### Finding the share of Hf replaced by W at which HfO2 (P2_1/c) reaches a target lattice parameter c

Which share of Hf replaced by W gives HfO2 (P2_1/c) a lattice parameter c of 5.28 Å? We accept results within 0.01 Å. The calculations use SIESTA 5.4.2 with PBEsol. The choice is limited to 0, 25, 50, 75 and 100 %. A run at a setting in between is not possible.

The first run, at 0 %, gives 5.25 Å.

We started at an extreme setting. The value there is too low. This leaves settings on one side only. Next comes 50 %, with a result of 5.29 Å.

This meets the target. The search is over after two runs.

Between the runs, the exact value 5.28 Å lies at about 37.5 %.